Target: a mean nearest-neighbour distance of 2.4692 Å for AlIn5P6 (P-4m2), within 0.0030 Å. The setting varied is pressure, and the mean nearest-neighbour distance is calculated with PET-OMAD-S using UPET. Only the following settings can be checked: 0, 1.5, 3 and 6 GPa.

The first run, at 0 GPa, gives 2.5034 Å.

Current result: too high. It is known that pressure usually brings the atoms closer together. That points to 1.5 GPa, which gives 2.4859 Å.

A straight line through the last two runs reaches the target at about 2.9 GPa. The nearest available setting is 3 GPa, which gives 2.4699 Å.

Since this is within tolerance, the search ends after three runs.

Below is the complete list of runs, kept in the order they were performed.

| pressure (GPa) | mean nearest-neighbour distance (Å) |
|---|---|
| 0 | 2.5034 |
| 1.5 | 2.4859 |
| 3 | 2.4699 |